At what share of Si replaced by Hf does SiO2 (P4_2/mnm) reach a mean nearest-neighbour distance of 1.940 Å, within 0.020 Å? I addressed this with a series of SevenNet-l3i5 calculations in SevenNet. Calculations can be carried out only at the following settings: 0, 25, 50, 75 and 100 %.

I began at 100 % and obtained 2.098 Å.

Starting from an extreme setting gave a value that was too high. With every remaining setting on one side, 50 % was tried next, and the result was 1.817 Å.

The last two runs, joined by a straight line, point to about 72 %. At 75 %, the closest available setting, I obtained 1.928 Å.

This is close enough to 1.940 Å to fall within the tolerance, so no further runs were needed.